**Search for the biaxial strain in the (001) plane that sets the maximum zone-centre phonon frequency without LO shift of Mg3Sb2P4 (P-43m)**

For Mg3Sb2P4 (P-43m), the biaxial strain in the (001) plane is sought at which the maximum zone-centre phonon frequency without LO shift equals 256 cm⁻¹ to within 1 cm⁻¹. Each run uses MACE-MPA-0 in MACE 0.3.16. The available settings are limited to 0, +1.2, +2.4 and +3.6 %.

The first run, at 0 %, gives 253 cm⁻¹. Settings on only one side remain after the first run, at an extreme setting, returned a value that is too low. Running +2.4 % next gives 264 cm⁻¹.

Drawing a straight line through the last two results gives about +0.7 % for the target. We use +1.2 %, the nearest available setting, and obtain 256 cm⁻¹. This meets the target of 256 cm⁻¹ within the tolerance, and no further runs are needed.